This search looks for the biaxial strain in the (001) plane that brings the density of Si4Ge5Sn (I-4m2) to 4.174 g/cm³, to within 0.008 g/cm³, using GFN1-xTB calculations in tblite. The set of permitted settings is limited to -1.5, 0, +1.5 and +3 %.

Starting at 0 %, the run returns 4.114 g/cm³. The result is too low, and because stretching a crystal usually lowers its density, the search moves to −1.5 %. This run gives 4.173 g/cm³. This is within the tolerance of the target, and the search ends after two runs.